Among 12 crystals that contain barium, I looked for one with an elastic constant C13 of 54.4 GPa (within 3.0 GPa), calculating the candidates one after another with SevenNet-0 in SevenNet 0.13.0. Earlier calculations already give the volume per atom for every candidate, as listed here:

| candidate | structure | volume per atom (Å³) |
|---|---|---|
| Ba4SrO5 | I4/mmm | 21.3 |
| Ba2ZrSnO6 | P4/mmm | 15.1 |
| Ba3P | P6_3/mcm | 61.0 |
| BaSr2Ti3O9 | P-3m1 | 12.6 |
| BaSrPb2O6 | P4/mmm | 16.2 |
| BaCaScNbO6 | R3 | 13.8 |
| Ba3TaSn2O9 | P4/mmm | 14.8 |
| BaPbI2F2 | R-3m | 33.6 |
| BaLa2Cu2O6 | I4/mmm | 14.4 |
| BaTaSbO6 | P312 | 16.3 |
| Ba3V2CdO9 | P-3m1 | 14.0 |
| Ba2LiScO4 | P4/mmm | 17.7 |

Among crystals that contain barium, earlier results indicate that a larger volume per atom usually goes with a lower elastic constant C13. That trend is used to guide the search.

Starting with BaLa2Cu2O6, the calculation gives 78.2 GPa. Being too high, this calls for a candidate with a volume per atom that is larger. Ba4SrO5, at 21.3 Å³, gives 44.6 GPa. Drawing a straight line through the two most recent results suggests a volume per atom near 19.3 Å³, so the next candidate is Ba2LiScO4, with 17.7 Å³, which yields 26.9 GPa. The result for Ba2LiScO4 moved away from the target, against the rule of thumb, so the volume per atom is evidently not all that matters. The search continues regardless. As the result lies below the target, the search continues with Ba3TaSn2O9, where the volume per atom is smaller at 14.8 Å³, and obtains 54.7 GPa. Since this meets the target value 54.4 GPa, the search is finished.